In search of the right biaxial strain in the (0001) plane: the volume per atom of WS2 (P6_3/mmc)

The aim here is to find the biaxial strain in the (0001) plane at which WS2 (P6_3/mmc) attains a volume per atom of 17.45 Å³, to within 0.08 Å³. The answer comes from calculations with GFN1-xTB, run in tblite 0.8.0. Calculations are available only at the following settings: -3, -1.5, 0, +1.5 and +3 %.

An initial run is made at 0 %, and it gives 17.07 Å³.

It is well established that stretching a crystal usually gives it more volume. As the current result was too low, the setting +3 % was the sensible next choice, and it returned 17.91 Å³.

A straight line through the previous two results meets the target at approximately +1.4 %. Running at the nearest available setting, +1.5 %, gives 17.50 Å³.

This meets the target within the tolerance, and three runs were needed in all.